Strain along [0001] under uniaxial stress needed to reach a target minimum direct gap in Ca2TeSe (R3m)

At which strain along [0001] under uniaxial stress does the minimum direct gap of Ca2TeSe (R3m) reach 2.566 eV, within 0.008 eV? This is answered here by calculations with WC in FLEUR MaX-R8.1. Before these calculations, the structures had been relaxed with another method, PBEsol. The data set covers the settings -1.5, -0.75, 0, +0.75 and +1.5 % and no others.

The first run, at 0 %, gives 2.524 eV.

Since the result is too low and a single run gives no direction, the next calculation is at -1.5 %. The result is 2.598 eV.

Drawing a straight line through the last two points gives about -0.85 % for the target. The nearest setting we can use is -0.75 %. It gives 2.562 eV.

This meets the target within the tolerance, and the search stops after three runs.